Searching crystals that contain rubidium for a target Debye temperature

Among 12 crystals that contain rubidium, the search looks for a Debye temperature of 478.8 K, within 10.0 K. Each candidate receives its own calculation with SevenNet-l3i5 in SevenNet.

Earlier calculations give the volume per atom of each candidate, as the following table lists.

```
candidate	volume per atom (Å³)
RbKCa2F6 (Fm-3m)	18.2
RbSnF3 (cubic perovskite)	21.3
RbBiF4 (R-3m)	18.9
Rb2LuYMg8Sb8 (C2/m)	30.2
Rb6Br5Cl (C2/m)	36.3
Rb3KTa4O12 (Cm)	17.1
RbSrFe4As4 (C2/m)	19.4
RbKCd2F6 (Fm-3m)	18.1
RbKMg2F6 (P4/mmm)	13.7
CsRbBr2 (P4/mmm)	39.8
RbNiF3 (cubic perovskite)	14.1
RbKMg2F6 (Fm-3m)	13.7
```

For crystals that contain rubidium, earlier results link a larger volume per atom to a lower Debye temperature in most cases. The choice of the next candidate follows this trend.

1. A calculation for Rb3KTa4O12, the first candidate, gives a Debye temperature of 272.4 K.
2. The value is too low, so RbKMg2F6 (P4/mmm), with a smaller volume per atom of 13.7 Å³, comes next and gives 475.8 K.

The search ends here, after two runs, with this crystal as the answer.